## Search over pressure for the density of Ni3Sn4 (C2/m)

For Ni3Sn4 (C2/m), the pressure giving a density of 9.38 g/cm³, within 0.06 g/cm³, was sought. The runs used PBEsol in the unnamed code. Runs were available for 0, 5, 10, 15 and 20 GPa, and only for these.

The search began at 5 GPa, which gave 9.20 g/cm³. 15 GPa was run next and gave 9.78 g/cm³. It lay on the side indicated by physics, since pressure raises the density and the value so far had been too low. The straight line through the last two points crossed the target at about 8.1 GPa. At 10 GPa, the nearest setting, the result was 9.51 g/cm³. Between the neighbouring settings 5 GPa and 10 GPa, the results bracketed the target of 9.38 g/cm³, yet neither lay within the tolerance. The nearer of the two was 10 GPa, at 9.51 g/cm³. Interpolating in a straight line gave about 7.9 GPa for the target.

The runs described above are listed below in the order in which they were carried out.

```
pressure (GPa)  density (g/cm³)
5                          9.20
15                         9.78
10                         9.51
```